### Ionisation energy among films with (100) faces that contain phosphorus

This entry searches 8 films with (100) faces that contain phosphorus for an ionisation energy of 3.6 eV, allowing a deviation of 0.1 eV. Each candidate is calculated separately with LDA in SIESTA 5.4.2.

For each of the candidates, the band gap is already known from previous calculations and is shown below.

```
candidate            crystal structure                     film  band gap (eV)
Ca4SbPO(100)                      I4mm                    9.1 Å          0.635
YPO4(100)                            –   10 Å, O at the surface          4.989
Y3P3Se2O10(100)                      –  10 Å, Se at the surface          1.726
LiZrSiP(100)                    P4/nmm                    3.5 Å          0.297
Al2Ga2InP5(100)                   Imm2                    3.9 Å          1.660
B3PN2(100)                        Imm2                    8.3 Å          1.527
Al2Ga2In2As3P3(100)                  –    8 Å, P at the surface          1.073
Y3P3S2O10(100)                       –   10 Å, S at the surface          2.624
```

The choice follows a trend seen in earlier results for films with (100) faces that contain phosphorus, in which a larger band gap mostly goes with a higher ionisation energy. Starting with Al2Ga2In2As3P3(100), one obtains an ionisation energy of 5.3 eV. This is too high, so a crystal with a smaller band gap is taken next: LiZrSiP(100), whose band gap is 0.297 eV. It gives 3.6 eV. This value agrees with the target of 3.6 eV within the tolerance, so this crystal is the one sought.